Which share of Ga replaced by Si gives Ga2InAs2P (P3m1) the lattice parameter c we want

The question here is at which share of Ga replaced by Si the lattice parameter c of Ga2InAs2P (P3m1) reaches 10.07 Å, within 0.01 Å. We answer it with MACE-MPA-0 calculations in MACE. Only a fixed set of settings is available for runs, namely 0, 5.56, 12.5 and 25 %.

The first result, at 5.56 %, is 10.10 Å. The value is too high, but one run does not show the direction. We try 12.5 % next and get 10.07 Å. With that, the result is inside the tolerance and no further runs are needed.